Among 9 crystals that contain carbon, the aim was to find one with a volume per atom of 12.221 Å³, within 0.400 Å³. Each candidate was calculated separately with GFN1-xTB in tblite 0.8.0. The known mean atomic mass of the candidates is listed in the next table.

\begin{tabular}{lrr}
\hline
candidate & structure & mean atomic mass (u) \\
\hline
Si2Ge3C & P3m1 & 47.68 \\
Si5Sn2C & P-42m & 48.73 \\
SiC7 & P-43m & 14.02 \\
TiV2C3 & Immm & 30.96 \\
Si5Ge3PbC3 & P3m1 & 50.13 \\
Si5SnC6 & R3 & 27.60 \\
Si3Ge5Sn2C10 & C2 & 40.25 \\
HfSi4C5 & R3m & 35.09 \\
HfV3C4 & Pm-3m & 47.42 \\
\hline
\end{tabular}

Earlier results for crystals that contain carbon showed that those with a higher mean atomic mass mostly had a larger volume per atom, and this was used to guide the choice of candidates. The first candidate was Si5Ge3PbC3, with a calculated volume per atom of 17.706 Å³. To bring the value down, a candidate with a lower mean atomic mass was needed. The choice was HfSi4C5, at 35.09 u, and its result was 12.277 Å³. The result was within the tolerance, so this crystal was the one looked for.